Which of 12 crystals of space group Pmm2 that contain selenium has a density of 8.325 g/cm³, to within 0.100 g/cm³? To answer this, the density is calculated for individual candidates in turn, using r2SCAN+rVV10 in VASP 6.6.1.

For all candidates, the mean atomic mass is available in advance, as given in the following table.

```
candidate	mean atomic mass (u)
NbW3Se8	106.3
ZnCdSeS	72.2
Ta2WMoSe8	106.1
Sn4Se3S	93.0
MgCdSeS	61.9
CdHgSeS	106.0
HfNbW2Se8	105.9
ReMo3Se8	92.2
W2Se3S	106.1
ReW2MoSe8	106.8
TaW2MoSe8	106.4
TiNbW2Se8	95.0
```

The selection relies on a trend seen in earlier results for crystals of space group Pmm2 that contain selenium: those with a higher mean atomic mass mostly have a higher density.

1. A first calculation, for HfNbW2Se8, gives 7.962 g/cm³.
2. To raise the result, the next crystal has a higher mean atomic mass: TaW2MoSe8, at 106.4 u. Its calculation gives 8.386 g/cm³.

The target is met by TaW2MoSe8, at 8.386 g/cm³. In total, two runs were required.